The aim here is to find the biaxial strain in the (001) plane at which Si5GeN8 (Pm) attains a strain normal to the plane of 1.194 %, to within 0.100 %. The answer comes from calculations with PBEsol, run in VASP 6.6.1. Within this study, a crystal can be computed at -1.6, -0.8, +0.8 and +1.6 % only.

The first run, at -0.8 %, gives 0.595 %.

It is well established that a crystal that is stretched in a plane usually gets thinner across it. As the current result was too low, the setting -1.6 % was the sensible next choice, and it returned 1.189 %. With this result inside the tolerance, the search is complete after two runs.